The candidates are 11 crystals of space group R-3m. The goal is a band gap of 3.18 eV, within 0.20 eV. We calculate the band gap of one candidate after another, with PBE+D3(BJ) in CP2K 2026.2.

Earlier calculations give the formation energy of each candidate. The table lists them.

| candidate | formation energy (eV/atom) |
|---|---|
| LiBiO2 | -1.3548 |
| Cs2ZnSeSO6 | -1.3932 |
| NaLiCl2 | -1.9889 |
| AgBiS2 | -0.3581 |
| Sb2Te3 | -0.1257 |
| BaCaO2 | -2.1148 |
| MgSiN2 | -1.0685 |
| InAu | -0.1134 |
| LiSbO2 | -1.2573 |
| AgAsS2 | -0.1815 |
| InAgS2 | -0.4918 |

Earlier results for crystals of space group R-3m show that a higher formation energy mostly goes with a smaller band gap. We use this to choose.

1. The first candidate is InAgS2. Its band gap comes out as 0.00 eV.
2. Below the target. The next candidate, Cs2ZnSeSO6, has a lower formation energy of -1.3932 eV/atom. It gives 3.31 eV.

This crystal matches the target. The search ends.